This section determines the thickness of a film with (001) faces at which TaNi2 (I4/mmm) has a density of states near the Fermi level of 0.58 states/eV per atom, within 0.02 states/eV per atom, using PBEsol in CP2K. Runs are restricted to 3.9, 7.8, 11.7 and 15.6 Å, and no intermediate settings can be computed.

The first run, at 7.8 Å, gives 0.87 states/eV per atom. The result exceeds the target. To find which way to move, a second run is made at 3.9 Å, with 1.26 states/eV per atom. At 11.7 Å, on the opposite side, the result is 0.62 states/eV per atom. The last step went the right way but not far enough, so the next run is at 15.6 Å, further on. It gives 0.57 states/eV per atom. This lies within the tolerance, and the search ends here.